Finding the share of Pb replaced by Sn that gives SrPb3 (Cu3Au type) a chosen volume per atom

For SrPb3 (Cu3Au type), we search for the share of Pb replaced by Sn that brings the volume per atom to 29.5 Å³, allowing a deviation of 0.2 Å³. All runs use PBE in GPAW. Only the following settings are available for runs: 0, 33.3, 66.7 and 100 %.

The run at 0 % comes first and gives 32.1 Å³. The result at the extreme setting exceeds the target, which leaves settings on a single side. Of these, 33.3 % is the next to run, and it returns 31.1 Å³. If the value changes linearly, the target lies at about 87 %. So we take 100 %, the nearest setting, and find 28.9 Å³. A straight line through the last two runs reaches the target at about 82 %. The nearest available setting is 66.7 %, which gives 30.0 Å³. Between 66.7 % and 100 %, which are adjacent settings, the result crosses the target of 29.5 Å³. Neither of them is within the tolerance, however. Of the two, 66.7 % comes closest with 30.0 Å³. Drawing a straight line between the two results, we would expect the target at about 82 %.